## A search among films that contain scandium for a prescribed ionisation energy

This search examines 11 films that contain scandium for an ionisation energy of 5.37 eV, with a tolerance of 0.10 eV. Each candidate is calculated individually with PBEsol, using Quantum ESPRESSO. For each candidate, the band gap is available from earlier calculations. The values are as follows.

```
candidate	crystal structure	film	band gap (eV)
ScAlO3(11-20)	R3c	5.1 Å	3.6
ScTaO4(001)	C2/m	19.5 Å	3.4
Sc4InN5(010)	Immm	4.5 Å	1.0
LiScTe2(11-20)	R3m	9.2 Å	0.8
ScInCu2O4(010)	C2/m	6.5 Å	0.9
Sc3AlInN5(010)	Imm2	4.5 Å	1.1
Sc2BiBrO4(101)	–	7 Å, O at the surface	2.8
Sc2AlGa3N6(10-10)	P31m	9.9 Å	2.0
YScInN3(110)	I4mm	4.7 Å	0.6
ScN(001)	rock salt	4.5 Å	0.4
Sc2Si2O7(110)	C2/m	5.1 Å	3.7
```

The choice of candidates is guided by earlier results for films that contain scandium, in which a larger band gap mostly accompanies a higher ionisation energy.

The search begins with YScInN3(110), which gives 3.61 eV. As the result falls short of the target, the next candidate should have a larger band gap. Sc2AlGa3N6(10-10), at 2.0 eV, is chosen and yields 4.25 eV. The value is below the target. A larger band gap is therefore sought, and ScTaO4(001) (3.4 eV) is calculated next, giving 6.75 eV. According to a linear estimate based on the last two results, the target corresponds to a band gap of about 2.6 eV. Sc2BiBrO4(101), at 2.8 eV, is the closest candidate remaining and gives 5.44 eV. The search among the crystals is therefore complete, with this crystal meeting the target of 5.37 eV.